**Looking for a target density among crystals of space group P3m1**

This search goes through 12 crystals of space group P3m1 to find one with a density of 4.3 g/cm³, within 0.1 g/cm³. The density is calculated for one candidate at a time, using GFN1-xTB in tblite 0.8.0.

Known mean atomic mass of the candidates:

| candidate | mean atomic mass (u) |
|---|---|
| TiSi5C6 | 21.7 |
| Al6SbAs5 | 54.9 |
| Ga2InAs2P | 72.5 |
| Si7SnC8 | 25.7 |
| Ga4AsP3 | 55.8 |
| AlB5As2P4 | 29.6 |
| In2AsP | 83.9 |
| AlB5As2N4 | 23.9 |
| AlIn3As3N | 76.3 |
| Si3Ge2C3 | 33.2 |
| Si7GeC8 | 22.8 |
| GaB5P3N3 | 21.6 |

To choose among the candidates, we lean on earlier results for crystals of space group P3m1. In those, a higher mean atomic mass mostly came with a higher density.

1. Our first calculation is for In2AsP. The result is 5.1 g/cm³.
2. That is too high. The next candidate, Ga4AsP3, has a lower mean atomic mass (55.8 u) and gives 4.1 g/cm³.
3. The result is below the target, so we move to a higher mean atomic mass and try Ga2InAs2P, at 72.5 u. It gives 5.0 g/cm³.

The search ends here. From the numbers so far and the rule guiding the search, the crystal we want needs a mean atomic mass somewhere between 55.8 u and 72.5 u. None of the candidates still untested falls in that range, so we are stopping. The best we saw was Ga4AsP3, with 4.1 g/cm³.